There are 13 crystals of space group R-3m to choose from. The target is an effective hole mass of 0.744 mₑ, with a tolerance of 0.050 mₑ. The candidates are calculated one after another with PBEsol in Quantum ESPRESSO. The next table shows one value per candidate. It is the minimum direct gap, taken from earlier calculations.

```
candidate,minimum direct gap (eV)
Sc4InN5,1.34
CdPb3S4,0.51
Cs2LiGaCl6,3.07
TiCdN2,1.14
SiGe5N8,2.12
NaInS2,1.99
GeC,1.70
ZnGeN2,1.03
SrCN2,4.20
SiGe,0.46
MgGeO2,1.40
Ba2CaB2O6,4.31
HfTiO4,1.84
```

Among crystals of space group R-3m, a larger minimum direct gap mostly goes with a larger effective hole mass. This is known from earlier results. It helps us choose the next candidate. First, CdPb3S4 is calculated. The result is 0.292 mₑ. This is too low. The next choice is GeC, which has a larger minimum direct gap of 1.70 eV. Its result is 0.308 mₑ. Since the value is too low, the search moves to a larger minimum direct gap. The next candidate is Cs2LiGaCl6, with 3.07 eV. It gives 1.604 mₑ. A linear estimate from the last two results gives a minimum direct gap of about 2.16 eV. The closest remaining candidate is SiGe5N8, at 2.12 eV. Its result is 0.756 mₑ. The target of 0.744 mₑ is met within the tolerance. The search over crystals took four runs.